For Al3Cu2 (P-3m1), the biaxial strain in the (0001) plane is to be found at which the density equals 4.517 g/cm³ to within 0.010 g/cm³. The question is answered by calculations with PBE, using the unnamed code. No settings other than -1.6, -0.8, 0, +0.8 and +1.6 % were considered in the calculations.

First, a run at -1.6 % is performed, giving 4.726 g/cm³.

The next run used -0.8 %, which gave 4.668 g/cm³. This setting was chosen on the side indicated by physics, since stretching a crystal usually lowers its density and the preceding value was too high.

The target is estimated at about +1.28 % by a straight line through the two latest runs. The nearest setting that can be used is +1.6 %, and it gives 4.494 g/cm³.

Since the target falls between the results at -0.8 % and +1.6 %, the next run is made at +0.8 %, between the two. It yields 4.551 g/cm³.

No setting met the tolerance. The target 4.517 g/cm³ lies between the results for the neighbouring settings +0.8 % and +1.6 %, but neither result falls within the tolerance. The closest result, 4.494 g/cm³, was obtained with +1.6 %. A linear interpolation between the two results reaches the target at about +1.28 %.

A complete record of the runs, arranged in the order in which they were made, is given in the table below.

```
strain (%)  density (g/cm³)
-1.6                  4.726
-0.8                  4.668
1.6                   4.494
0.8                   4.551
```